The search looks among 9 crystals that contain tin for one with a density of 3.85 g/cm³, within 0.04 g/cm³. Candidates are calculated one by one with GFN1-xTB in tblite.

Below, each candidate is listed with its known mean atomic mass.

```
candidate   structure  mean atomic mass (u)
Si5Ge4Sn          R3m                  55.0
Si3GeSn2        I-4m2                  65.7
Si5Ge8Sn3          Cm                  67.3
Si8GeSn2C5         Cm                  37.2
Si5Ge2Sn3         R3m                  64.2
SiSn             C2/c                  73.4
Ge5Sn              Cm                  80.3
Si4GeSn          C222                  50.6
Si5Sn7           P3m1                  80.9
```

Among crystals that contain tin, a higher mean atomic mass has mostly gone with a higher density in earlier results. The search uses this to pick the next candidate.

A first calculation for SiSn yields 4.56 g/cm³. Since the value is above the target, Si5Ge4Sn is chosen for its lower mean atomic mass of 55.0 u. Its result is 3.85 g/cm³. The search ends with this crystal, which meets the target of 3.85 g/cm³ after two runs.